One candidate at a time, HSE06@PBE runs in GPAW look for a crystal among 8 crystals that contain gallium with a band gap of 1.582 eV, within 0.040 eV. Relaxation of the structures was done earlier with PBE, not with the method used here. Known mean atomic mass of the candidates:

```
candidate     structure  mean atomic mass (u)
YAlGaN3            Imm2                  37.9
YGaN2             P-4m2                  46.7
Al4Ga2InAs6P         Cm                  60.2
Ga2Te2S              Cc                  85.3
Ga3AsP2           I-4m2                  57.7
AlGa3In2As6          C2                  76.3
GaTlTeSe             C2                 120.2
AlGa3B2P6            Pm                  37.0
```

Among crystals that contain gallium, those whose mean atomic mass is higher have mostly shown a smaller band gap in earlier results. The search uses this as a guide.

The first candidate, Ga2Te2S, gives 1.460 eV.

Since the result falls short of the target, the next candidate is chosen with a lower mean atomic mass. This is AlGa3In2As6, with a mean atomic mass of 76.3 u, and its calculation yields 0.783 eV.

AlGa3In2As6 breaks the rule of thumb and moves away from the target. Since mean atomic mass is not all that counts, the search goes on. To go up, the next choice is AlGa3B2P6, whose mean atomic mass of 37.0 u is lower. It gives 1.590 eV.

This crystal fits the target, so the search stops here.